The biaxial strain in the (001) plane that gives PtSnS4 (C2/m) a chosen effective hole mass

At which biaxial strain in the (001) plane does PtSnS4 (C2/m) have an effective hole mass of 0.718 mₑ, to within 0.010 mₑ? We address this with GLLB-SC calculations in GPAW 26.7.0. All calculations start from structures that PBE+D3(BJ) had already relaxed. The set of possible settings was limited to -1.5, 0, +1.5 and +3 %.

At +3 %, the calculation yields 0.754 mₑ.

Since the first setting lies at one end of the range, a result that is too high leaves only one side open. The search moves to +1.5 %. This run gives 0.687 mₑ.

The search ends without a match. The target of 0.718 mₑ lies between the results for +1.5 % and +3 %. Neither result is within the tolerance. The best available setting is +1.5 %, which gives 0.687 mₑ. Linear interpolation places the target near +2.2 %.